Here the search runs over 13 crystals that contain niobium. The aim is a formation energy of -0.867 eV/atom, within 0.040 eV/atom, and each candidate is calculated separately with PBEsol in GPAW 26.7.0.

The table below lists the mean nearest-neighbour distance of each candidate, as known from earlier calculations.

```
candidate,structure,mean nearest-neighbour distance (Å)
NbW2Mo2,Fmmm,2.7150
Nb4P4Se3S,C2,2.4871
NbPt2Mo5,P-4m2,2.5615
TaNbC2,Imm2,2.2541
NbAlRu2,Heusler,2.6523
NbCd3,Cu3Au type,2.9854
TaNb3,Fm-3m,2.8343
Nb2Hg,P6_3/mmc,2.7598
NbMnC,I-4m2,1.9949
TiNbCu2,P2/m,2.6474
NaSrHfNbO6,F-43m,2.1551
NbRu2,cubic Laves,2.6672
NbMoN2,P-6,2.0385
```

The choice is guided by what earlier results show for crystals that contain niobium: a larger mean nearest-neighbour distance usually comes with a higher formation energy.

Starting with NbCd3, we find a formation energy of 0.091 eV/atom.

To bring the value down, we move to a smaller mean nearest-neighbour distance and take TiNbCu2, at 2.6474 Å. The calculation gives -0.001 eV/atom.

Too high. Following the rule of thumb, we choose TaNbC2, whose mean nearest-neighbour distance of 2.2541 Å is smaller, and find -0.234 eV/atom.

This is too high, so the next candidate should have a smaller mean nearest-neighbour distance: NbMoN2, with a mean nearest-neighbour distance of 2.0385 Å. It gives -0.863 eV/atom.

This crystal is therefore the one we were looking for.